The question here is which of 10 crystals that contain oxygen reaches a Young's modulus of 39.0 GPa, give or take 9.0 GPa. We calculated the Young's modulus one candidate at a time, using PBEsol in VASP. Earlier calculations give us the formation energy of each candidate, listed in the following table.

| candidate | formation energy (eV/atom) |
|---|---|
| CaPbO3 (R-3) | −1.880 |
| Mg2ZnCdS3O (Pm) | −1.261 |
| SiGeAs2O (Cc) | −0.540 |
| MgCdO2 (P4/mmm) | −1.815 |
| KNa3O2 (Pn-3m) | −1.129 |
| TiPbBi2O6 (R3) | −1.770 |
| LaNbO4 (C2/c) | −3.264 |
| ZrSi2GeO8 (C2/m) | −2.595 |
| BaCaNb2O6 (Fm-3m) | −2.931 |
| Mg3ZnO4 (Pm-3m) | −2.469 |

For crystals that contain oxygen, a higher formation energy usually goes along with a lower Young's modulus, based on earlier results. This helped us choose the next candidate.

For BaCaNb2O6, our first candidate, we get a Young's modulus of 221.5 GPa. This is too high, so next we tried a crystal with a higher formation energy: Mg2ZnCdS3O, whose formation energy is −1.261 eV/atom. It gives 58.1 GPa. Following a straight line through the last two points, the target should be at a formation energy of roughly −1.066 eV/atom. KNa3O2 (−1.129 eV/atom) is the closest remaining candidate, and it gives 38.0 GPa. This matches 39.0 GPa within the tolerance, so the search is over.